At which biaxial strain in the (11-20) plane does the mean nearest-neighbour distance of WMoN2 (R3) reach 2.147 Å, within 0.002 Å? Calculations with PBEsol in the unnamed code answer this. Runs are available only at -1.2, 0, +1.2 and +2.4 %.

At 0 %, the starting value is 2.159 Å. Because stretching a crystal usually moves its atoms apart, a result that is too high points to -1.2 %. That run gives 2.147 Å. The result is within tolerance, which ends the search after two runs.